Among 15 crystals that contain aluminium, the one with a bulk modulus of 59.2 GPa is to be found, to within 5.0 GPa. The candidates are calculated one at a time in MACE 0.3.16 with MACE-MPA-0+D3(BJ). Before the search is started, the known values of formation energy for the candidates are listed, taken from earlier calculations.

```
candidate	formation energy (eV/atom)
Al4As3P (Pmm2)	-0.46
CaAl2Ga2O7 (P-1)	-2.78
LuAl2CNO (R-3m)	-1.77
InAlN2 (Pmn2_1)	-0.75
Al4Ga2SbAs3P2 (P1)	-0.38
Al3As2P (Imm2)	-0.48
Al3In3Sb2As2P2 (Cm)	-0.23
Y2Sc3AlN6 (Cm)	-1.79
Al2AsCNO (R-3m)	-0.76
Al2In2As3P (Pmm2)	-0.31
HfTiAl4O10 (Amm2)	-3.30
Sc2AlGaO6 (R-3)	-3.13
Lu2ScAlO6 (P-6m2)	-3.68
AlGa3In2Sb2As4 (Cm)	-0.20
Al4Ga4PN7 (Cm)	-0.90
```

From earlier results it is known that, for crystals that contain aluminium, the bulk modulus is mostly lower when the formation energy is higher. This rule, which is limited to crystals that contain aluminium, is followed here.

The first candidate is Al4Ga2SbAs3P2, for which a bulk modulus of 83.2 GPa is obtained. The result lies above the target. For this reason AlGa3In2Sb2As4 is taken next, as its formation energy is higher (-0.20 eV/atom). A value of 59.2 GPa is obtained. This result lies within the tolerance, and the search among the crystals is stopped here after two runs.